This search runs through 15 crystals that contain phosphorus, one calculation at a time, until one has a volume per atom of 23.50 Å³, within 0.80 Å³. All calculations use PBE+D3(BJ) in SIESTA.

The following table shows the mean atomic mass of each candidate, a property available before the search begins.

```
candidate   structure  mean atomic mass (u)
In2AsP            R3m                  83.9
Al3SbP2          Imm2                  44.1
Al6SbAsP4          Cm                  40.2
Al2PN             R3m                  24.7
ZnSnP2          I-42d                  61.5
GaIn4Sb3P2        R3m                  95.6
K4AgAuP2         C2/m                  65.4
K2AuP            Cmcm                  76.5
Al8As3P5           Pm                  37.2
KPb2PCl2        P-6m2                  92.6
AlGa7SbP7          Cm                  53.4
In2SbP          P-4m2                  95.6
B3PN2            Imm2                  15.2
CaCd2P2         P-3m1                  65.4
B3P2N            Imm2                  18.1
```

In earlier results for crystals that contain phosphorus, the mean atomic mass and the volume per atom have mostly risen together, so that a higher mean atomic mass meant a larger volume per atom. The search follows this trend.

First in line is B3PN2, with a result of 7.67 Å³. The last result lies below the target, which calls for a higher mean atomic mass. The candidate K2AuP, at 76.5 u, yields 26.70 Å³. To bring the value down toward the target, we take K4AgAuP2, with a lower mean atomic mass of 65.4 u. Its result is 26.70 Å³. This is too high, so the next candidate should have a lower mean atomic mass: AlGa7SbP7, with 53.4 u. It gives 21.52 Å³. A linear estimate from the two latest results suggests a mean atomic mass of roughly 58.0 u. Among those not yet tried, ZnSnP2 is nearest, with 61.5 u. Its result is 22.86 Å³. The value now falls within the accepted range around the target, so this is the crystal the search was after.